Search over strain along [11-20] under uniaxial stress for a chosen density of VSnSe4 (P-3m1)

Target: a density of 5.970 g/cm³ for VSnSe4 (P-3m1), within 0.005 g/cm³. Setting varied: strain along [11-20] under uniaxial stress. Each run is calculated with PBE+D3(BJ) in VASP 6.6.1. Calculations can be performed at -2, -1, 0, +1 and +2 % only.

At 0 %, the first run yields 5.991 g/cm³. It is known that stretching a crystal usually lowers its density. As the value so far is too high, +1 % is the appropriate next setting. It yields 5.970 g/cm³. This is within the tolerance of the target, and the search ends after two runs.